We look for the pressure at which GaInSb2 (R3m) has a volume per atom of 31.43 Å³ (to within 0.10 Å³), using r2SCAN in the unnamed plane-wave code. Runs can be performed at 0, 1, 2 and 4 GPa, but not at any intermediate setting.

A first run at 4 GPa gives 29.81 Å³.

The value we have is too low, and pressure lowers the volume per atom. This places the next run at 1 GPa, which returns 31.40 Å³. This is within the tolerance, so the search ends here after two runs.